Target mean nearest-neighbour distance for KNO3 (R3m) through adjustment of the pressure

The question here is at which pressure the mean nearest-neighbour distance of KNO3 (R3m) reaches 1.506 Å, within 0.003 Å. We answer it with PET-MAD-S 1.6+D3(BJ) calculations in UPET. Only the settings 0, 4, 8 and 16 GPa can be computed, and the search is restricted to these values.

At 0 GPa, the first calculation gives 1.555 Å. The result so far is too high, and pressure usually brings the atoms closer together. On that basis the search continues with 4 GPa, which returns 1.538 Å. From the last two runs, a linear estimate gives about 11.5 GPa. At 8 GPa, the nearest available setting, the result is 1.525 Å. The last two points, joined by a straight line, suggest about 13.8 GPa. We take the nearest available setting, 16 GPa, which gives 1.505 Å. That is close enough to the target of 1.506 Å, and the search stops after four runs.

All runs from this section are summarised below, listed in the order in which they were done.

| pressure (GPa) | mean nearest-neighbour distance (Å) |
|---|---|
| 0 | 1.555 |
| 4 | 1.538 |
| 8 | 1.525 |
| 16 | 1.505 |